The question is which of 14 tungsten-doped crystals that contain nitrogen has a change in volume per atom of 2.162 %, within 0.100 %. The change in volume per atom is calculated one candidate at a time with PBEsol in Quantum ESPRESSO. Earlier calculations give the distance to the site's neighbours for every candidate. The following table lists them.

| candidate | crystal structure | defect | mean distance to neighbours (Å) |
|---|---|---|---|
| ZrN | rock salt | W-doped, cell of 32 atoms | 2.2510 |
| Zr2Hf2CN3 | R-3m | W-doped, cell of 32 atoms | 2.2507 |
| InN | rock salt | W-doped, cell of 32 atoms | 2.1304 |
| Nb3CN2 | P-6m2 | W-doped, cell of 24 atoms | 2.2008 |
| HfTi3N4 | R-3m | W-doped, cell of 32 atoms | 2.1951 |
| Hf2CN | R-3m | W-doped, cell of 28 atoms | 2.2565 |
| Hf2TiCN2 | I4mm | W-doped, cell of 30 atoms | 2.2384 |
| ZrHfTiN3 | P3m1 | W-doped, cell of 24 atoms | 2.1866 |
| TiMoCN | P3m1 | W-doped, cell of 36 atoms | 2.1724 |
| HfTi2N3 | P-3m1 | W-doped, cell of 24 atoms | 2.1956 |
| Ta2Mo2CN | I-4m2 | W-doped, cell of 30 atoms | 2.1383 |
| TaNb2N3 | Amm2 | W-doped, cell of 30 atoms | 2.1878 |
| Ti2NbMoN4 | P-3m1 | W-doped, cell of 32 atoms | 2.1606 |
| CrN | rock salt | W-doped, cell of 32 atoms | 2.0940 |

Within tungsten-doped crystals that contain nitrogen, the distances to the site's neighbours and changes in volume per atom from earlier results mostly move in opposite directions. A larger distance to the site's neighbours thus points to a smaller change in volume per atom. This guides which candidate is tried next.

We start with W-doped Hf2TiCN2. The calculation gives 0.151 %. This is too low. A crystal with a smaller distance to the site's neighbours is next: W-doped Ta2Mo2CN, with 2.1383 Å. It gives 0.013 %. Contrary to expectation, W-doped Ta2Mo2CN moved the result away from the target. The distance to the site's neighbours is only a rough guide. Since the result is too low, we choose W-doped CrN, whose distance to the site's neighbours of 2.0940 Å is smaller. The calculation gives 2.137 %. This crystal meets the requirement. The search ends after three runs.